**Share of Pd replaced by Ni as a means to set the lattice parameter c of La2Zn3Pd4Ge3 (P6/mmm)**

For La2Zn3Pd4Ge3 (P6/mmm), the lattice parameter c is to reach 8.41 Å, within 0.03 Å. The share of Pd replaced by Ni needed for this is found with PBEsol calculations in VASP. The calculations cover only the settings 0, 25, 50, 75 and 100 %.

A first run is made at 50 %. The result is 8.29 Å. This is below the target. A second run, at 100 %, is needed to find the direction. It gives 7.96 Å. A linear estimate from the last two runs puts the target near 32 %. The closest available setting is 25 %, which gives 8.41 Å. With this, the target is reached. Three runs were needed in total.

For reference, the runs are listed below in the order in which they were made.

```
share replaced (%)  c (Å)
50                   8.29
100                  7.96
25                   8.41
```